For SiGe (zinc blende), we want to find the share of Ge replaced by C at which the transverse speed of sound comes to 5.093 km/s, within 0.300 km/s. We answer this with calculations using PBE in CP2K. Only the following settings are open to us for calculations: 0, 25, 75 and 100 %. Any answer must come from one of these.

As a starting point we choose 75 %, and the calculation gives 5.660 km/s. This is too high. From one run alone we cannot tell which way to move, so a second run is made at 25 %. It gives 4.169 km/s. The search ends without a matching setting. The target of 5.093 km/s lies between the results for 25 % and 75 %, which are neighbouring settings, but neither result is within the tolerance. The closer of the two is 75 %, with 5.660 km/s. A straight line between the two results would reach the target at about 56 %.